# Picking a crystal by formation energy among crystals of space group R-3 that contain oxygen

I wanted one of 9 crystals of space group R-3 that contain oxygen with a formation energy of −2.516 eV/atom, within 0.060 eV/atom. The candidates were calculated one by one with r2SCAN+D3(BJ) in the unnamed plane-wave code.

For each candidate, the mean atomic mass is already available:

| candidate | mean atomic mass (u) |
|---|---|
| NaNbO3 | 32.8 |
| ZnGeO3 | 37.2 |
| La2MgHfO6 | 57.7 |
| MgSnO3 | 38.2 |
| LiSbO3 | 35.3 |
| LiTaO3 | 47.2 |
| NaTaO3 | 50.4 |
| CaSnO3 | 41.4 |
| MgHfO3 | 50.2 |

For crystals of space group R-3 that contain oxygen, earlier results suggest that those with a higher mean atomic mass mostly have a lower formation energy. That helps narrow down which candidate to try.

I started with LiSbO3, which gives −1.870 eV/atom. Since the result is above the target, I picked a crystal with a higher mean atomic mass, CaSnO3 with 41.4 u, and got −2.551 eV/atom. This crystal fits −2.516 eV/atom, which means the search is over after two runs.